Which of 11 crystals of space group P4/mmm has an elastic constant C13 of 37 GPa, to within 3 GPa? The elastic constant C13 is calculated for one candidate at a time, with WC in SIESTA.

The table below lists the volume per atom of every candidate, taken from earlier calculations.

| candidate | volume per atom (Å³) |
|---|---|
| NaAuCl2 | 20.819 |
| SrCaPI | 30.190 |
| CaCdO2 | 14.329 |
| MgZn | 17.079 |
| Cs2AuBiBr6 | 36.286 |
| BaCa2PbSe | 36.577 |
| Y2ZnRh | 20.481 |
| YScN2 | 12.922 |
| TiAl | 15.935 |
| Mg3BN3 | 10.902 |
| CsPbBr2Cl | 39.309 |

For crystals of space group P4/mmm, previous calculations suggest that as the volume per atom rises, the elastic constant C13 tends to fall. We choose the next candidate on that basis.

First, TiAl is calculated, giving an elastic constant C13 of 92 GPa. Too high. A larger volume per atom should help, so Cs2AuBiBr6 is next, with a volume per atom of 36.286 Å³. It gives 12 GPa. The last two results, joined by a straight line, point to a volume per atom near 29.926 Å³. We therefore try SrCaPI (30.190 Å³), the nearest remaining candidate, and obtain 11 GPa. Against expectation, the result for SrCaPI is further from the target. This shows that the volume per atom alone does not determine the outcome. We continue the search. Since the value is too low, we try NaAuCl2, whose volume per atom is smaller at 20.819 Å³. The result is 36 GPa. This is the crystal we were looking for, so the search stops here.